The task is to find, among 10 crystals of space group C2/m, one with a volume per atom of 10.0 Å³, within 0.4 Å³. Candidates are calculated one after another with PBE in CP2K.

The table gives the known mean atomic mass of every candidate.

```json
[
  {"candidate": "InAu7O4", "mean atomic mass (u)": 129.8},
  {"candidate": "La4Y2O9", "mean atomic mass (u)": 58.5},
  {"candidate": "HfV2C3", "mean atomic mass (u)": 52.7},
  {"candidate": "Ta2Nb3VC6", "mean atomic mass (u)": 63.6},
  {"candidate": "LuGaAg2O4", "mean atomic mass (u)": 65.6},
  {"candidate": "Ga4SnO8", "mean atomic mass (u)": 40.4},
  {"candidate": "Zr2V2WMo", "mean atomic mass (u)": 94.0},
  {"candidate": "NbVGa6", "mean atomic mass (u)": 70.3},
  {"candidate": "NaSn2As2", "mean atomic mass (u)": 82.1},
  {"candidate": "Li5TaO5", "mean atomic mass (u)": 26.9}
]
```

For crystals of space group C2/m, earlier results suggest that the volume per atom is mostly larger where the mean atomic mass is higher. We use this as a guide. The first candidate is LuGaAg2O4, and its volume per atom comes out as 14.4 Å³. The value is too high. Ga4SnO8, whose mean atomic mass is lower at 40.4 u, comes next and gives 12.2 Å³. The result is too high. Going to a lower mean atomic mass leads us to Li5TaO5 (mean atomic mass 26.9 u), with a result of 9.9 Å³. This crystal therefore meets the target of 10.0 Å³, and the search is complete.